Task: among 11 crystals of space group Cc, find one with a volume per atom of 26.9 Å³ (tolerance 0.3 Å³). Method: Stillinger-Weber, in LAMMPS, one candidate per run.

Each candidate, with its mean atomic mass, which is already known:

```
candidate   mean atomic mass (u)
Zn3CdHgTe5                   115
Cd3Se2S                       88
Cd2SeS                        84
Cd3TeSeS                      96
ZnHg2Te3                     142
Zn4Te3S                       85
ZnCd3HgSe5                   100
Zn2CdSe3                      80
Hg3SeS2                      124
ZnCdHgTe3                    127
Zn4Se3S                       66
```

Among crystals of space group Cc, a higher mean atomic mass has mostly gone with a larger volume per atom in earlier results. The choice of candidate follows this trend.

Starting with ZnHg2Te3, the volume per atom comes out as 31.8 Å³.

The result exceeds the target. Next: ZnCd3HgSe5, whose mean atomic mass is lower (100 u). Result: 26.7 Å³.

The target is 26.9 Å³, and this crystal meets it. Total: two runs.